**The strain along [100] under uniaxial stress at which SiGe3O8 (C2) reaches the wanted volume per atom**

You wanted to know what strain along [100] under uniaxial stress brings the volume per atom of SiGe3O8 (C2) to 15.35 Å³, give or take 0.01 Å³. I ran PBE calculations in CP2K to find out. The set-up only allows runs at 0, +1, +2 and +3 %, so I can't check any intermediate values.

I started at 0 %, which gave 15.26 Å³. So far the value had come out too low. As stretching a crystal usually gives it more volume, the sensible next step was +2 %, and that run gave 15.46 Å³.

Drawing a straight line through the last two results gives about +0.9 % for the target. The closest setting I could use was +1 %, and there the result was 15.35 Å³. That falls within the tolerance, so no further runs were needed.